The task is to find which of 11 films with (111) faces has a surface energy of 0.4 J/m², to within 0.1 J/m². The surface energy is calculated for one candidate at a time with PBEsol in VASP.

Previous calculations provide the mean nearest-neighbour distance for each candidate, as follows.

| candidate | crystal structure | film | mean nearest-neighbour distance (Å) |
|---|---|---|---|
| Co3Mo(111) | Cu3Au type | 4.1 Å | 2.377 |
| NiAg3(111) | Cu3Au type | 11.3 Å | 2.714 |
| Cu(111) | fcc | 16.4 Å | 2.512 |
| PbF2(111) | fluorite | 17.0 Å | 2.490 |
| AuPd3(111) | Cu3Au type | 4.5 Å | 2.750 |
| Cs2ZrI6(111) | Fm-3m | 13.3 Å | 3.095 |
| LaTl3(111) | Cu3Au type | 8.3 Å | 3.293 |
| Mg3Pd(111) | Cu3Au type | 12.0 Å | 2.838 |
| LuIn3(111) | Cu3Au type | 10.4 Å | 3.141 |
| Te(111) | Pm-3m | 14.5 Å | 3.057 |
| TaCo3(111) | Cu3Au type | 4.1 Å | 2.420 |

Earlier results for films with (111) faces show that those with a larger mean nearest-neighbour distance mostly have a lower surface energy. This guides the choice of candidates.

The first candidate is NiAg3(111), with a surface energy of 1.2 J/m². Being too high, this points towards a larger mean nearest-neighbour distance. The candidate Te(111), with a mean nearest-neighbour distance of 3.057 Å, gives 0.4 J/m². That identifies the crystal sought. The search is complete after two runs.